At which biaxial strain in the (010) plane does the volume per atom of CoPt3Si3Ge (Pm) reach 14.19 Å³, within 0.02 Å³? Calculations with PBEsol in VASP 6.6.1 answer this. At settings other than -2.4, -1.6, -0.8 and 0 %, no runs can be done.

With -1.6 % as the starting point, the value is 14.13 Å³. It is known that stretching a crystal usually gives it more volume. With the current value too low, that points to 0 %, and the run there gives 14.32 Å³. Following a straight line through the last two runs leads to about -1.09 %. At -0.8 %, nearest to that, the result is 14.22 Å³. Outcome: no setting qualifies. The target, 14.19 Å³, sits between the results for the adjacent settings -1.6 % and -0.8 %, and both miss the tolerance. Best is -0.8 %, at 14.22 Å³. A linear estimate places the target near -1.07 %.